Here we search for the strain along [0001] under uniaxial stress that brings the uniaxial stress of ZnBeS2 (P3m1) to 3.532 GPa within 0.300 GPa, using PBEsol in Quantum ESPRESSO 7.5. We can only run the calculation at the following settings: -2, -1, +1 and +2 %.

The starting run at +1 % comes out at 1.713 GPa. At this point the value is too low. Recall that more stretching needs more tensile stress. Following this, we move to +2 %, which gives 3.373 GPa. This matches the target of 3.532 GPa within the tolerance, so the search stops after two runs.